### Candidates for a given band gap from crystals of four elements

The question is which of 13 crystals of four elements has a band gap of 1.4 eV, within 0.1 eV. The band gap is calculated one candidate at a time with PBE0 in PySCF 2.15.1. Structural relaxation was done separately, using PBE.

The table below lists the mean atomic mass of each candidate, which is already known.

| candidate | structure | mean atomic mass (u) |
|---|---|---|
| ScGaCu2O4 | P-3m1 | 38 |
| CdGePN | P3m1 | 58 |
| AlInCdTe4 | I-4 | 109 |
| LiCuHgI4 | P222 | 111 |
| Al3GaAs3P | Amm2 | 51 |
| AuSbTeSe | P3m1 | 131 |
| CuAgHgI4 | P222 | 126 |
| AlGaInSb3 | P3m1 | 96 |
| Al2GaInN4 | Pm | 37 |
| YAl2GaN4 | Cmmm | 34 |
| TaCu3Se2S2 | Cmm2 | 74 |
| Al3GaSb3P | Amm2 | 68 |
| GeSn2Te2Se | P-3m1 | 107 |

Among crystals of four elements, a higher mean atomic mass mostly goes with a smaller band gap. The search uses this rule to choose the next candidate.

We start with AuSbTeSe. The calculation gives 0.0 eV. This is too low. A crystal with a lower mean atomic mass is next: AlGaInSb3, with 96 u. It gives 0.0 eV. The result falls short of the target. So we choose CdGePN, whose mean atomic mass is lower at 58 u. Its result is 1.8 eV. The target is estimated at a mean atomic mass of about 66 u by a straight line through the last two points, and Al3GaSb3P, with 68 u, is the closest remaining choice. It gives 1.5 eV. This matches the target of 1.4 eV within the tolerance. It is the crystal that was sought.